For 11 films that contain cadmium, the question is which one reaches an electron affinity of 3.836 eV within 0.080 eV. One candidate after another is calculated with r2SCAN, using VASP. Before these calculations, all structures had been relaxed using PBEsol. For each candidate, the band gap is known from earlier calculations and is given here.

| candidate | crystal structure | film | band gap (eV) |
|---|---|---|---|
| ZnCd4Se2S3(100) | Imm2 | 8.2 Å | 2.135 |
| Na2CdSnS4(001) | I-42m | 16.4 Å | 0.933 |
| CdSb(001) | Pbca | 4.3 Å | 1.136 |
| CdO(110) | zinc blende | 10.8 Å | 0.661 |
| CdAs(010) | – | 8 Å, As at the surface | 0.951 |
| Li2CdSiO4(100) | C2/m | 14.4 Å | 2.296 |
| Cd2TeSe(11-20) | P3m1 | 8.9 Å | 1.970 |
| MgCdS2(110) | P4/mmm | 15.9 Å | 0.791 |
| Cd2PCl(11-20) | P3m1 | 8.6 Å | 1.216 |
| CdSe(110) | zinc blende | 12.9 Å | 1.607 |
| Cd5Te4Se(010) | R3m | 4.5 Å | 2.362 |

Earlier results for films that contain cadmium show that those with a larger band gap mostly have a smaller electron affinity, and this guides the choice.

For the first candidate, CdO(110), the electron affinity comes out as 5.255 eV.

Too high a result leads to Cd2PCl(11-20), a candidate with a larger band gap (1.216 eV). The calculation gives 4.279 eV.

Joining the last two results by a straight line gives a band gap of roughly 1.468 eV for the target. With a band gap of 1.607 eV, CdSe(110) is the closest of those left, and its result is 4.352 eV.

Against expectation from the band gap, the value for CdSe(110) lies further from the target. Other factors evidently play a part, and the search continues. Since the result exceeds the target, the next candidate is Cd2TeSe(11-20), with a larger band gap of 1.970 eV. Its result is 3.862 eV.

This crystal is therefore the one sought, and the search ends.